Choosing strain along [100] under uniaxial stress to set the volume per atom of Ga2In2SbP3 (Amm2)

Using LDA in SIESTA 5.4.2, I look for the strain along [100] under uniaxial stress at which Ga2In2SbP3 (Amm2) reaches a volume per atom of 24.373 Å³, within 0.010 Å³. Runs are available at -2.4, -1.6, -0.8 and 0 % and at no other settings.

Starting at -1.6 %, I get 24.280 Å³. Result so far: too low. It is known that stretching a crystal usually gives it more volume, which points to -0.8 %. That run gives 24.379 Å³. This result lies within the tolerance of the target, and I stop after two runs. Between the runs, an interpolation puts the exact value of 24.373 Å³ at about -0.848 %.